### Determination of the strain along [010] under uniaxial stress that gives W3SnTe3Se5 (Pm) a specified volume per atom

The aim is to determine at which strain along [010] under uniaxial stress the volume per atom of W3SnTe3Se5 (Pm) reaches 22.93 Å³, within 0.03 Å³. This is addressed with calculations at the PBE+D3(BJ) level in GPAW 26.7.0. Calculations are available only at -4.5, -3, -1.5 and 0 %.

The first run, at 0 %, gives 23.14 Å³.

The value obtained so far is too high. Since stretching a crystal usually gives it more volume, the next setting is -3 %, which gives 22.72 Å³.

A straight line through the last two runs reaches the target at about -1.5 %. The nearest available setting lies at -1.5 %, where the result is 22.94 Å³.

This lies within the tolerance, and no further runs are required.